Finding the right biaxial strain in the (0001) plane for the density of Zr3Si3N8 (R3)

At what biaxial strain in the (0001) plane does the density of Zr3Si3N8 (R3) reach 5.101 g/cm³, within 0.020 g/cm³? Calculations with PBEsol in VASP answer the question. The calculations could be run only at -4.5, -3, -1.5 and 0 %.

A first run at 0 % returns 4.781 g/cm³. A known effect guides the next step: stretching a crystal usually lowers its density. The value so far is too low. So the search moves to -3 %. That run gives 4.994 g/cm³.

By a linear estimate, the target lies near -4.5 %. The next run uses the closest setting, -4.5 %. It returns 5.097 g/cm³. The value falls within the tolerance. With three runs, the search is complete.